For Ba2LaTaO6 (C2/m), the biaxial strain in the (001) plane giving a maximum zone-centre phonon frequency without LO shift of 784 cm⁻¹ (within 1 cm⁻¹) is determined by r2SCAN calculations in the unnamed plane-wave code. Runs can be made at -3, -2, -1 and 0 % and at no other settings.

The first run, at -1 %, gives 790 cm⁻¹. Since the value is too high and one point gives no direction, -3 % is tried next, giving 801 cm⁻¹. A straight line through the last two runs reaches the target at about +0.1 %. The nearest available setting, 0 %, gives 784 cm⁻¹. This satisfies the target within tolerance, and the search ends.